At which biaxial strain in the (0001) plane does the minimum direct gap of Al5As2P3 (R3m) reach 1.677 eV, within 0.060 eV? I answer this with PBE+D3(BJ) calculations in CP2K. All structures come from an earlier relaxation with PBEsol. The available settings are 0, +1.5, +3 and +4.5 %, and I have no runs between them.

The first run, at 0 %, gives 2.315 eV. At the extreme setting used first, the computed value is too high. The remaining settings lie on a single side, and +1.5 % is taken next. It gives 2.135 eV. A straight line through the last two runs reaches the target at about +5.3 %. The nearest available setting is +4.5 %, which gives 1.486 eV. A linear estimate from the last two runs puts the target near +3.6 %, so I run at +3 %, the closest available setting. It gives 1.792 eV. None of the available settings gives a result within the tolerance. The target of 1.677 eV sits between the values for +3 % and +4.5 %, which are neighbours. Of the two, +3 % is closer, at 1.792 eV. Drawing a straight line between them, I estimate the target at about +3.6 %.